This search covered 11 crystals of three elements and sought a volume per atom of 11.495 Å³, within 0.100 Å³. Each candidate was calculated individually with MEAM using LAMMPS. The previously known mean atomic mass of the candidates is tabulated below.

| candidate | structure | mean atomic mass (u) |
|---|---|---|
| FeCoNi2 | Cmmm | 58.04 |
| TiAl4Ni | Amm2 | 35.75 |
| Al6CoNi2 | P-31m | 37.58 |
| FeCoNi2 | R3m | 58.04 |
| Fe4CoNi3 | P4mm | 57.30 |
| Mn3Fe9Co4 | Pmmm | 56.45 |
| MnFe2Co | P4mm | 56.39 |
| MnFeNi6 | Pmm2 | 57.87 |
| Fe7Co4Ni3 | P4/mmm | 57.34 |
| Al7Co2Ni5 | P2/m | 42.87 |
| FeCo4Ni3 | P3m1 | 58.46 |

The selection relied on a trend observed earlier for crystals of three elements: where the mean atomic mass was higher, the volume per atom was mostly smaller.

For TiAl4Ni, calculated first, the volume per atom came out as 15.013 Å³.

Since the value exceeded the target, the next candidate was chosen with a higher mean atomic mass. The calculation for FeCoNi2 (Cmmm) (58.04 u) yielded 11.266 Å³.

The last two results, joined by a straight line, pointed to a mean atomic mass of about 56.68 u. Among those left, Mn3Fe9Co4 was closest at 56.45 u, and it gave 11.731 Å³.

From a straight line through the two latest results, the target was expected near a mean atomic mass of 57.26 u. We therefore calculated Fe4CoNi3, with 57.30 u, and obtained 11.445 Å³.

The search among crystals ended here, as this candidate matched the target within the tolerance.